Finding the biaxial strain in the (010) plane that sets the volume per atom of Si2GeSnO8 (Pm)

The target is a volume per atom of 9.61 Å³ for Si2GeSnO8 (Pm), within 0.02 Å³. The setting to vary is the biaxial strain in the (010) plane. Each run uses rigid-ion Morse in LAMMPS. We can run the calculation at -2, -1, 0, +1 and +2 % only.

We begin at 0 % and get 9.46 Å³. At this point the value is too low. The next setting follows from a known fact: stretching a crystal usually gives it more volume. So we take +1 %. This gives 9.56 Å³. This moved toward the target, but not far enough. The next run is at +2 %. It gives 9.67 Å³. The search ends without a match. 9.61 Å³ falls between the results of the neighbouring settings +1 % and +2 %, but neither is within the tolerance. The closest is +1 %, at 9.56 Å³. Interpolating in a straight line gives about +1.5 %.